### Picking a crystal by ionisation energy among sheets that contain chlorine

I wanted one of 13 sheets that contain chlorine with an ionisation energy of 7.7 eV, within 0.1 eV. The candidates were calculated one by one with r2SCAN+D3(BJ) in VASP.

For each candidate, the band gap is already available from earlier calculations:

\begin{tabular}{lrr}
\hline
candidate & form & band gap (eV) \\
\hline
BiClO & single layer & 3.21 \\
Cd3Br4Cl2 & single layer & 4.12 \\
InSb2S4Cl & 2 layers & 1.85 \\
CuCl2 & 2 layers & 0.73 \\
TiCl3 & single layer & 0.62 \\
Bi2BrClO2 & 2 layers & 2.81 \\
GaTeCl & 2 layers & 2.62 \\
AlClO & 2 layers & 6.88 \\
MgCl2 & 4 layers & 6.66 \\
Zn3CdCl8 & 2 layers & 4.91 \\
CdCl2 & 4 layers & 4.29 \\
VClO & single layer & 0.21 \\
Cd2I3Cl & 2 layers & 2.54 \\
\hline
\end{tabular}

The earlier results for sheets that contain chlorine point to a trend: a larger band gap mostly goes along with a higher ionisation energy. That's what guides the choice here. The first calculation is for Bi2BrClO2. It gives 7.5 eV. Too low. Moving to a larger band gap, the next candidate is BiClO (3.21 eV), which gives 7.7 eV. This one meets the target of 7.7 eV, so the search ends here after two runs.